The question to be answered is which of 10 crystals of three elements has a minimum direct gap of 3.32 eV, within 0.07 eV. The minimum direct gap is calculated for one candidate at a time with optB88-vdW in CP2K. For all candidates, the mean atomic mass is known in advance. The values are as follows.

```
candidate        mean atomic mass (u)
ZnPbTe2 (P-6m2)                131.94
SnSiO4 (Cc)                     35.13
GaAlAs2 (P-4m2)                 61.64
K2PtC2 (P-3m1)                  59.46
GeSnO2 (P4mm)                   55.83
Mg2TeS (P4/mmm)                 52.07
ScPS4 (I-4)                     34.03
ScTaCl8 (P2)                    50.95
GaIn2P3 (Imm2)                  65.38
Hf3GeO8 (P2/m)                  61.34
```

The selection is guided by earlier results for crystals of three elements, in which a higher mean atomic mass mostly accompanies a smaller minimum direct gap. The first candidate chosen is K2PtC2. Its minimum direct gap is calculated as 0.98 eV. As the result is too low, SnSiO4 is taken next, its mean atomic mass of 35.13 u being lower. The calculation gives 3.33 eV. The crystal sought has thus been found, after two runs.